The share of Sc replaced by Al at which Sc3InN4 (C2/m) attains a given lattice parameter a

At what share of Sc replaced by Al does the lattice parameter a of Sc3InN4 (C2/m) come to 10.210 Å, within 0.040 Å? This is settled by calculations with PBE in VASP. Runs could be performed at 0, 33.3, 66.7 and 100 % and at no other settings.

The search starts at 0 %, which gives 10.680 Å. The first run, at the extreme end of the available settings, gives a value above the target, so only the settings on one side remain. The next is 66.7 %, which gives 10.185 Å.

This is close enough to the target, and two runs suffice. Interpolation between the runs puts exactly 10.210 Å at about 63.3 %.